## Finding the pressure that gives ZrAl2PbO6 (I-42m) a target density

Which pressure gives ZrAl2PbO6 (I-42m) a density of 7.33 g/cm³, to within 0.03 g/cm³? Runs with CHGNet 0.3.0+D3(BJ) in the chgnet package settle the question. You can run the calculation only at 0, 5, 10, 15 and 20 GPa.

Run one uses 10 GPa and returns 7.46 g/cm³. So far the result is too high. We know that pressure raises the density. This tells us which side to search, and the next run uses 5 GPa, which gives 7.31 g/cm³. With this result the search is complete.